The task is to find which of 10 crystals that contain oxygen has an effective electron mass of 1.04 mₑ, within 0.03 mₑ. The effective electron mass is calculated with LDA in SIESTA 5.4.2, one candidate at a time. All crystal structures were first relaxed with a different method, namely PBEsol, and then used in these calculations. The following table gives, for each candidate, the band gap obtained in earlier calculations.

| candidate | band gap (eV) |
|---|---|
| CdSnO3 (R-3) | 0.95 |
| HfGeO3 (P4mm) | 1.41 |
| SrCO3 (Pnma) | 4.27 |
| Sc2Si3N4O3 (P-42_1m) | 2.30 |
| Mg5SnO6 (Cm) | 1.77 |
| KLiNb2O6 (R32) | 1.80 |
| ZnSnBi2O6 (R3) | 2.98 |
| Sr2ZrSnO6 (Amm2) | 2.39 |
| Y3ScSi6N8O6 (Cm) | 2.51 |
| HfSn2O6 (P-3m1) | 1.40 |

In earlier results for crystals that contain oxygen, the crystals whose band gap is larger mostly have an effective electron mass that is larger. This trend guides the choice. Starting with CdSnO3, we find an effective electron mass of 0.16 mₑ. Since the value is too low, the next candidate is ZnSnBi2O6, with a larger band gap of 2.98 eV. Its result is 1.05 mₑ. This crystal is therefore the one we were looking for.